### Candidates from crystals of space group I4/mmm that contain nitrogen with a prescribed elastic constant C44

The aim of this search is to identify, among 10 crystals of space group I4/mmm that contain nitrogen, one whose elastic constant C44 equals 38.96 GPa to within 5.00 GPa. Each candidate was calculated individually with MACE at the MACE-MPA-0 level.

The following table lists, for each candidate, the formation energy established in earlier calculations.

\begin{tabular}{lr}
\hline
candidate & formation energy (eV/atom) \\
\hline
Zn3N2 & 0.2333 \\
Y2Sc3N5 & -1.8110 \\
Zr2Hf3N5 & -1.7875 \\
Ti2NbN3 & -1.5080 \\
TiNb2N3 & -1.2375 \\
Hf2W3N5 & -0.7258 \\
Ti5C2N3 & -1.4373 \\
HfTi2CN2 & -1.4931 \\
Hf3CN2 & -1.6181 \\
Hf2Mo3N5 & -0.8765 \\
\hline
\end{tabular}

Among crystals of space group I4/mmm that contain nitrogen, a higher formation energy has in earlier results mostly gone with a lower elastic constant C44. The selection of candidates was guided accordingly.

Starting with Zr2Hf3N5, the calculated elastic constant C44 is 103.40 GPa.

As the result exceeds the target, we turned to Hf2Mo3N5, whose formation energy is higher (-0.8765 eV/atom). The calculated value is 56.88 GPa.

A straight line through the last two results puts the target at a formation energy of about -0.5256 eV/atom. Of the remaining candidates, Hf2W3N5 comes closest (-0.7258 eV/atom), and it gives 33.22 GPa.

After three runs, the search was stopped without a match. On the basis of the results obtained and the rule used to guide the search, the crystal sought should have a formation energy between -0.8765 eV/atom and -0.7258 eV/atom, but none of the untried candidates falls within this range. The closest value found was that of Hf2W3N5, at 33.22 GPa.